Task: among 11 crystals that contain antimony, find one whose band gap is 1.936 eV, within 0.050 eV. The band gap comes from B3LYP calculations in VASP, done one at a time. The structures come from an earlier relaxation with PBEsol.

The table below gives the mean atomic mass of each candidate, known in advance.

```
candidate    structure  mean atomic mass (u)
Ga3SbAs2         I-4m2                 80.13
In3AgSb2Te2      P-4m2                118.88
K2BiSbF12         Cmmm                 39.81
NaAg2SbTe4       I-42m                108.86
AlGaInSb3         Imm2                 96.13
NaIn3Sb2Te2      P-4m2                108.27
AlGaInSb3           Cm                 96.13
TaNb3Sb2As2         Cm                106.63
Na2LiSb         P6_3mc                 43.67
Al4InSb5            Cm                 83.15
Li3Sb         P6_3/mmc                 35.65
```

For crystals that contain antimony, earlier results show that the band gap is mostly smaller where the mean atomic mass is higher. This helps in choosing which candidate to try.

The search starts with NaIn3Sb2Te2, which gives 1.138 eV.

The value lies below the target, so the next candidate needs a lower mean atomic mass. AlGaInSb3 (Imm2), with 96.13 u, gives 1.229 eV.

Since the value is too low, Ga3SbAs2 is chosen next for its lower mean atomic mass, 80.13 u. It gives 1.043 eV.

Contrary to the rule of thumb, Ga3SbAs2 takes the value away from the target. So the mean atomic mass does not settle everything. The search proceeds. Since the value is too low, Na2LiSb is chosen next for its lower mean atomic mass, 43.67 u. It gives 1.968 eV.

This crystal is the one that was looked for, and the search ends after four runs.